# Finding a crystal with a given maximum zone-centre phonon frequency without LO shift among crystals of space group Pmn2_1

The aim of this search is to find which of 14 crystals of space group Pmn2_1 has a maximum zone-centre phonon frequency without LO shift of 847.2 cm⁻¹, within 40.0 cm⁻¹. The maximum zone-centre phonon frequency without LO shift is calculated with PBE in VASP 6.6.1 for one candidate at a time.

The volume per atom of each candidate, known from earlier calculations, is listed in the table below.

| candidate | volume per atom (Å³) |
|---|---|
| GaInP2 | 23.52 |
| AlHO2 | 7.26 |
| Li3VO4 | 10.86 |
| LiAgH2 | 10.64 |
| Ga2PCl | 21.14 |
| Mo2AsP | 15.53 |
| Zn2SeS | 21.83 |
| Ni2SiGe | 12.98 |
| ZrGeO4 | 11.42 |
| CoCuSi2 | 12.57 |
| NiIrSi2 | 13.54 |
| OsAsP | 16.17 |
| SiGeO4 | 8.88 |
| Ti2PdPtSi2 | 14.95 |

The choice was guided by a trend seen in earlier results for crystals of space group Pmn2_1, namely that a larger volume per atom mostly comes with a lower maximum zone-centre phonon frequency without LO shift. The search begins with AlHO2, for which the calculation gives 2506.1 cm⁻¹. Since the result lies above the target, the next candidate should have a larger volume per atom. This is Ga2PCl, with 21.14 Å³, and its calculation gives 318.5 cm⁻¹. By a linear estimate from the last two runs, the target lies at a volume per atom of about 17.79 Å³. The calculation for the nearest remaining candidate, OsAsP with 16.17 Å³, gives 464.7 cm⁻¹. With the result too low, Ni2SiGe is chosen next for its smaller volume per atom of 12.98 Å³. It gives 379.3 cm⁻¹. The result for Ni2SiGe moved away from the target, contrary to the rule of thumb, which shows that the volume per atom is not the only factor. The search nevertheless continues. Since the result lies below the target, the next candidate should have a smaller volume per atom. This is SiGeO4, with 8.88 Å³, and its calculation gives 868.7 cm⁻¹. Since this lies within the tolerance, the crystal in question is the one sought, and the search stops after five runs.